Solution: choosing among crystals of space group Cm that contain oxygen by band gap

Using r2SCAN in GPAW 26.7.0, we calculate the band gap of 15 crystals of space group Cm that contain oxygen one by one until we find a band gap of 4.1 eV within 0.2 eV. The formation energy of every candidate is already known from previous calculations. The values are collected here:

```
candidate    formation energy (eV/atom)
Al3InO6                         -2.7565
In2SiGeO7                       -2.1370
Ba3SrCu4O8                      -1.8083
Ti3VO8                          -3.1212
ZrTi2Pb3O9                      -2.5858
Mg2GePbO4                       -1.7802
Sc2TiGeO7                       -3.1574
Hf2TiVO8                        -3.2946
Zn3CdO4                         -1.4802
MgZnSi2GeO8                     -2.3941
Lu2SiGeO7                       -3.1076
MgZnSiO4                        -2.4285
Sc3InO6                         -3.2732
Hf5SN5O                         -2.0088
Zr3Hf4TiO4                      -1.8834
```

For crystals of space group Cm that contain oxygen, earlier results suggest a simple rule: a higher formation energy usually means a smaller band gap. We let this rule steer the search.

Starting with Zn3CdO4, we find a band gap of 0.7 eV.

As the value falls short of the target, the next candidate is chosen with a lower formation energy. This is ZrTi2Pb3O9 (-2.5858 eV/atom), which yields 2.5 eV.

With the value too low, the next choice is Ti3VO8, which has a lower formation energy of -3.1212 eV/atom and gives 0.8 eV.

The result for Ti3VO8 moved away from the target, against the rule of thumb. So the formation energy is not all that counts, and we continue the search. As the value falls short of the target, the next candidate is chosen with a lower formation energy. This is Sc3InO6 (-3.2732 eV/atom), which yields 4.2 eV.

So this is the crystal we were looking for.